The aim is to identify, among 9 crystals of space group Cm, a crystal with a maximum zone-centre phonon frequency without LO shift within 20 cm⁻¹ of 1060 cm⁻¹. The maximum zone-centre phonon frequency without LO shift is obtained with GFN1-xTB in tblite 0.8.0 for a single candidate at a time.

For each of the candidates, the bulk modulus is already known from previous calculations and is shown below.

```
candidate    bulk modulus (GPa)
Al7As3P4                     69
B5P4N                       183
Al3Ga5As4P4                  58
Al6SbAsP4                    70
Al5InAs3P3                   66
Si4SnC5                     195
Ge13Sn                       69
B6SbN5                      242
Si2Ge3Sn5                    67
```

The selection is guided by a trend found earlier for crystals of space group Cm: those with a higher bulk modulus tend to have a higher maximum zone-centre phonon frequency without LO shift. The first calculation concerns Al5InAs3P3, and the result is 416 cm⁻¹. As the result falls short of the target, the next candidate should have a higher bulk modulus. B6SbN5, with 242 GPa, gives 1060 cm⁻¹. Since this result is within the tolerance, the crystal in question is the one looked for.